This search looks for the biaxial strain in the (11-20) plane at which the band gap of Mg5HgSe2S4 (P3m1) comes to 2.217 eV, within 0.007 eV, using B1WC in VASP. Before these calculations, we relax all crystal structures with HSE06. The search is limited to the settings -4.5, -3, -1.5 and 0 %.

A first run at -3 % returns 2.141 eV. Too low, and with only one run the right direction is unclear, so we probe 0 %, which returns 2.220 eV. That is within the tolerance, which ends the search after two runs. Interpolating between the runs puts exactly 2.217 eV at about -0.11 %.